On the maximum zone-centre phonon frequency without LO shift of crystals of space group P2/m and the search for a target value

The aim is to find, among 13 crystals of space group P2/m, a crystal whose maximum zone-centre phonon frequency without LO shift equals 262 cm⁻¹ to within 10 cm⁻¹. Candidates are evaluated successively by MACE-MPA-0 calculations with MACE 0.3.16.

Previously calculated values of the volume per atom are available for all candidates and are reported in the table that follows.

<table>
<tr><th>candidate</th><th>volume per atom (Å³)</th></tr>
<tr><td>LaScO3</td><td>14.3</td></tr>
<tr><td>Co2RhRu</td><td>13.1</td></tr>
<tr><td>TiNbMo2</td><td>16.4</td></tr>
<tr><td>TiCrN2</td><td>8.9</td></tr>
<tr><td>TaNbW2</td><td>17.0</td></tr>
<tr><td>ScAlCu2O4</td><td>11.7</td></tr>
<tr><td>Hf2TiTaN4</td><td>10.9</td></tr>
<tr><td>Ti2FeMo</td><td>14.8</td></tr>
<tr><td>CoNi3Sn4</td><td>17.5</td></tr>
<tr><td>Fe2CoPt</td><td>12.9</td></tr>
<tr><td>TaNbMo2</td><td>16.8</td></tr>
<tr><td>IrMoTe2Se2</td><td>22.1</td></tr>
<tr><td>Al5Co</td><td>14.6</td></tr>
</table>

Earlier results for crystals of space group P2/m show that those with a larger volume per atom mostly have a lower maximum zone-centre phonon frequency without LO shift. This tendency guides the choice of candidates. The search starts with Al5Co, which gives 334 cm⁻¹. The result being too high, the search proceeds to TiNbMo2, whose volume per atom of 16.4 Å³ is larger. It returns 259 cm⁻¹. This identifies the crystal sought, and no further candidates need to be examined.